A crystal is sought among 13 crystals that contain cadmium whose effective electron mass lies within 0.010 mₑ of 0.245 mₑ. The candidates are calculated in turn with r2SCAN, run in VASP 6.6.1.

Earlier calculations give the following values of band gap for the candidates.

| candidate | band gap (eV) |
|---|---|
| MgCdO2 (I-42d) | 1.667 |
| MgCd6Te6Se (Cm) | 1.263 |
| MgZn2CdSi2O8 (C2) | 3.186 |
| ZnCd4SeS4 (Cm) | 1.418 |
| Mg2ZnCdHg2Te6 (Pmm2) | 1.055 |
| Cd5PbSe3S3 (P3m1) | 1.343 |
| CdPbTe2 (I4/mcm) | 0.467 |
| MgZn2CdO4 (C2) | 1.360 |
| MnCd3Te4 (Pmm2) | 1.455 |
| CdHgS2 (Pca2_1) | 0.675 |
| AlGa2Cd3As3Se3 (Cm) | 0.964 |
| CdPbS2 (P3m1) | 1.471 |
| MgCd4HgSe4S2 (Cm) | 1.140 |

Among crystals that contain cadmium, earlier results show a common trend: the larger the band gap, the larger the effective electron mass, in most cases. This trend directs the search.

For AlGa2Cd3As3Se3, chosen first, the result is 0.073 mₑ. The last value is too low. Choosing a larger band gap leads to CdPbS2, with a band gap of 1.471 eV, which gives 0.424 mₑ. From a linear estimate, the target corresponds to a band gap of roughly 1.212 eV. We therefore calculate MgCd6Te6Se, whose band gap of 1.263 eV is nearest to this, and obtain 0.110 mₑ. Linear estimate from the last two results: the target should lie at a band gap near 1.352 eV. The closest remaining candidate is MgZn2CdO4, with 1.360 eV. Its result is 0.240 mₑ. The search ends here after four runs: this crystal meets the target.